Which of 11 crystals of four elements reaches a Debye temperature of 481.7 K? A deviation of up to 9.0 K is accepted. The candidates are calculated one after the other, using PBEsol in the unnamed code. The volume per atom of each candidate is known from earlier calculations. The values are listed below.

```
candidate    structure  volume per atom (Å³)
BaSrTi2O6          R3m                12.249
Li3AlGa2O6          Cm                10.556
Ti3WSi2Ge2        Pmmm                14.831
Zn2Si2SbAs3         C2                22.640
ZnSnSbP             Cc                26.247
Mg2ZnCdO4         P3m1                12.860
Ti2SnPbO6         I4mm                13.005
Ba2CeRuO6        Fm-3m                14.637
Zn2Sn2Sb3P          C2                28.559
Al5Co2NiIr2       P2/m                12.265
La2ScInO6       P2_1/c                13.496
```

Earlier results cover crystals of four elements. Within this group, the Debye temperature is mostly lower when the volume per atom is larger. This trend guides the next choice.

The first calculation is for Zn2Si2SbAs3. The result is 336.3 K.

The value lies below the target. So the next candidate should have a smaller volume per atom. Al5Co2NiIr2 is chosen, at 12.265 Å³. Its result is 478.4 K.

This is the crystal looked for. The search concludes.